It is asked which of 16 crystals that contain gallium has a bulk modulus of 63.76 GPa, within 4.00 GPa. The bulk modulus is calculated with SevenNet-l3i5 in SevenNet 0.13.0 for one candidate at a time. Values of the volume per atom are available from earlier calculations for all candidates and are summarised in the following table.

| candidate | structure | volume per atom (Å³) |
|---|---|---|
| Ga2Ir | P4/mmm | 17.6 |
| ScAlGa2N4 | Cm | 9.9 |
| GaFe6Sn | P-6m2 | 13.1 |
| AlGa4AsP4 | R3m | 21.3 |
| Ga2Pt3Sn2 | Cm | 19.6 |
| Li2AlGaO4 | Pc | 10.8 |
| Li4AlGa2InO8 | C2 | 12.0 |
| AlGaAu2O4 | P-3m1 | 12.0 |
| LuGa2InO6 | P-3m1 | 12.1 |
| AlGa2As3 | I-4m2 | 23.8 |
| Al2Ga5InP8 | I-4 | 21.5 |
| EuGaO3 | C2/m | 14.5 |
| Al2Ga2GeO8 | Cm | 10.8 |
| Cr2Ga | I4/mmm | 12.6 |
| Zn2GaAgS4 | Pmn2_1 | 21.2 |
| YAlGa4N6 | Cm | 12.5 |

For crystals that contain gallium, a larger volume per atom has mostly been found to go with a lower bulk modulus in earlier results, and the choice of the next candidate is guided accordingly.

The calculation is first performed for ScAlGa2N4, yielding a bulk modulus of 207.14 GPa. This result is too high, so a crystal with a larger volume per atom is taken next: AlGa2As3, with a volume per atom of 23.8 Å³. It gives 61.58 GPa. Since this value lies within the tolerance, the crystal is identified as the one that was sought, two runs having been made in all.